Searching crystals of four elements for a target volume per atom

Which of 10 crystals of four elements has a volume per atom of 9.652 Å³, within 0.800 Å³? I calculate the volume per atom with MACE-MPA-0 in MACE 0.3.16, one candidate at a time.

The table gives the known mean atomic mass of each candidate.

| candidate | structure | mean atomic mass (u) |
|---|---|---|
| NiCuSe2S2 | P2/m | 57.4 |
| CaGeBP | P4/nmm | 38.6 |
| Sr2AlBiO6 | Fm-3m | 50.7 |
| LiGaIr4O8 | F-43m | 69.5 |
| Al4GaSb2As3 | I-4m2 | 64.6 |
| PdPtSiGe | P2_1/m | 100.6 |
| Ti3NbCN3 | R3m | 36.3 |
| GaInTeSe | Ima2 | 97.8 |
| Li4SiGeO6 | Cm | 18.7 |
| Ba8Pb2AsP | Amm2 | 134.9 |

My choice was guided by earlier results for crystals of four elements. In these, a higher mean atomic mass mostly comes with a larger volume per atom. Starting with Sr2AlBiO6, I obtain a volume per atom of 13.158 Å³. Since the value is above the target, I choose Ti3NbCN3, whose mean atomic mass is lower at 36.3 u. Its result is 10.005 Å³. This crystal meets the target of 9.652 Å³, which ends the search.